**Choosing the biaxial strain in the (001) plane for a desired density in Ru3PbO8 (Cmmm)**

This section determines the biaxial strain in the (001) plane for which Ru3PbO8 (Cmmm) attains a density of 7.606 g/cm³, to within 0.006 g/cm³, using SevenNet-0 calculations in SevenNet 0.13.0. The calculations are possible at the settings -1.5, -1, -0.5 and 0 % and at no others.

At 0 %, the first run gives a value of 7.478 g/cm³.
So far the value is too low. Since stretching a crystal usually lowers its density, the next setting should lie on the side that corrects this, and −0.5 % was chosen. It gave 7.519 g/cm³.
Drawing a straight line through the last two runs places the target near −1.56 %. The closest setting that can be used is −1.5 %, and there the result is 7.603 g/cm³.
This result lies close enough to the target, so no further runs are needed.